Effective hole mass as a criterion for choosing among crystals of space group R3m

The aim is to identify, among 11 crystals of space group R3m, a crystal with an effective hole mass within 0.03 mₑ of 0.68 mₑ. The effective hole mass is obtained with WC in SIESTA 5.4.2 for a single candidate at a time. Earlier calculations provide the band gap for every candidate. These values are given in the following table.

| candidate | band gap (eV) |
|---|---|
| Zn3Cd2SeS4 | 1.37 |
| Ge4SnTe4S | 0.50 |
| BaTiO3 | 2.18 |
| TiSnPb2O6 | 2.51 |
| Zn3Be2Se2S3 | 2.16 |
| Zn2AsI | 0.32 |
| Mg3CdSeS3 | 2.40 |
| Zn3GaInO6 | 1.10 |
| Zn3Cd2S5 | 1.52 |
| Zn5Se4S | 1.43 |
| Al2AsP | 1.30 |

Among crystals of space group R3m, a larger band gap has generally gone together with a larger effective hole mass in earlier results, and the search makes use of this.

For Zn3Be2Se2S3, the first candidate, the calculation yields 0.46 mₑ.

This is too low, so a crystal with a larger band gap is taken next: TiSnPb2O6, whose band gap is 2.51 eV. It gives 0.67 mₑ.

The search thus ends with this crystal, whose value matches the target of 0.68 mₑ within the tolerance.